At which pressure does the volume per atom of Ti2MoN3 (Immm) reach 9.56 Å³, within 0.02 Å³? Calculations with MACE-MPA-0 in MACE answer this. The available settings are limited to 0, 4, 8 and 12 GPa.

The first run, at 0 GPa, gives 9.69 Å³.
So far the value is too high. It is known that pressure lowers the volume per atom. This points to 4 GPa as the next setting. The result is 9.56 Å³.
The target is met at 4 GPa, with 9.56 Å³. That took two runs.